## Locating a prescribed maximum zone-centre phonon frequency without LO shift among crystals of space group R3m

We seek, among 12 crystals of space group R3m, one whose maximum zone-centre phonon frequency without LO shift is 324.33 cm⁻¹ within 30.00 cm⁻¹, calculating the maximum zone-centre phonon frequency without LO shift of one candidate at a time with PET-MAD-S 1.6 in UPET.

The mean nearest-neighbour distance of each candidate is known from earlier calculations:

```
candidate	mean nearest-neighbour distance (Å)
Zn3Cd2SeS4	2.407
In2AsN	2.290
CdPbP2	2.570
Al4InAs3P2	2.439
GaBSbAs	2.220
LiCuHBr	1.931
CdPbTeSe	2.987
Ti4WC2N3	2.124
BeSnAs2	2.397
Si3C	2.016
Hf4Te3SeS4	2.640
B5As2P2N	1.875
```

In earlier results for crystals of space group R3m, the maximum zone-centre phonon frequency without LO shift is mostly lower where the mean nearest-neighbour distance is larger. This is used to select among the candidates.

For In2AsN, the first candidate, the maximum zone-centre phonon frequency without LO shift is 501.17 cm⁻¹. Too high. Next candidate, larger in mean nearest-neighbour distance: Al4InAs3P2 (2.439 Å), with 441.57 cm⁻¹. The last two results, joined by a straight line, place the target near a mean nearest-neighbour distance of 2.732 Å. Hf4Te3SeS4, with 2.640 Å, comes nearest and gives 319.91 cm⁻¹. Hf4Te3SeS4 meets the target with 319.91 cm⁻¹, after three runs.